# Finding the strain along [110] under uniaxial stress that gives SnSe2 (I-42d) its wanted volume per atom

For SnSe2 (I-42d), we search for the strain along [110] under uniaxial stress that brings the volume per atom to 32.966 Å³, within 0.050 Å³. Each run uses HSE06 in the unnamed plane-wave code. Only the settings -4.5, -3, -1.5 and 0 % are available for a run, and the search stays within them.

At 0 %, the first calculation yields 33.537 Å³. So far the value is too high. We know that stretching a crystal usually gives it more volume. This points to -1.5 % as the next setting, and it yields 33.239 Å³. A linear estimate gives about -2.9 %. Since -3 % is the nearest available setting, we run it and get 32.938 Å³. The search ends here, since the result matches 32.966 Å³ within the tolerance.